Which of 10 crystals with the Heusler structure reaches a lattice parameter a of 6.1693 Å within 0.0100 Å? I address this with PBEsol calculations in ABINIT, one candidate after another. I use the known mean atomic mass of the candidates, given below, to guide the search.

| candidate | mean atomic mass (u) |
|---|---|
| Al2CuAg | 56 |
| RuWMo2 | 119 |
| MgInNi2 | 64 |
| AlRu2Mo | 81 |
| TaNbMo2 | 116 |
| Ti2RuMo | 73 |
| MnCo2Sb | 74 |
| Ta2WMo | 160 |
| Ag2PdSn | 110 |
| TaNbW2 | 160 |

In earlier results for crystals with the Heusler structure, candidates with a higher mean atomic mass mostly showed a larger lattice parameter a. I choose the next candidate accordingly.

Ag2PdSn is calculated first and gives 6.5233 Å.

Too high. A crystal with a lower mean atomic mass comes next, namely MgInNi2 at 64 u, which gives 6.1030 Å.

Following a straight line through the last two results, the target should lie near a mean atomic mass of 71 u. The closest remaining candidate, Ti2RuMo at 73 u, gives 6.1671 Å.

This crystal is the one sought, as its value is close enough to 6.1693 Å to meet the tolerance.